Finding the pressure that gives Pb2TeSe (P4/mmm) a chosen lattice parameter c

Our task is to find the pressure at which Pb2TeSe (P4/mmm) has a lattice parameter c of 6.3355 Å, within 0.0070 Å. Calculations with PBE, run in CP2K, will answer it. The choice is restricted to 0, 1, 2 and 3 GPa, since these are the only settings at which a run can be made.

The first run, at 0 GPa, gives 6.4305 Å. So far the value is too high. Physics gives a clear hint here: pressure usually shortens the lattice parameters. Following that hint, we move to 1 GPa and obtain 6.3822 Å. Drawing a straight line through the last two results, we expect the target at roughly 2.0 GPa. We run at 2 GPa, the closest available setting, and obtain 6.3387 Å. That is close enough to the target of 6.3355 Å, so we stop.